The biaxial strain in the (0001) plane is sought at which the in-plane stress of ZrMn2Ru4Mo (R-3m) reaches -3.1 GPa, within 0.6 GPa. This is answered by calculations with PET-OMat-S in UPET 0.3.1. Only the settings -1.5, -0.75, +0.75 and +1.5 % are available for runs.

The starting point is -1.5 %. There, -5.7 GPa is found.

The present value is too low. The side to search is set by a known relation: more stretching needs more tensile stress. Accordingly -0.75 % is used. It yields -2.8 GPa.

The tolerance is met, so no further runs are needed.